Finding the strain along [100] under uniaxial stress that gives ZrTi3O8 (Pm) the wanted transverse strain

We want to find the strain along [100] under uniaxial stress that brings the transverse strain of ZrTi3O8 (Pm) to −0.272 %, within 0.040 %. The transverse strain is calculated with PBEsol, using Quantum ESPRESSO 7.5. Only the settings -2, -1, +1 and +2 % can be used for the calculations.

Starting at +2 %, the calculation gives −0.592 %.

So far the result is too low. It is known that a crystal that is stretched in one direction usually shrinks across it, and this points to −1 % as the next setting. That run gives 0.222 %.

A straight line through the last two runs reaches the target at about +0.8 %. The nearest available setting is +1 %, which gives −0.284 %.

This meets the tolerance, and no further runs are needed.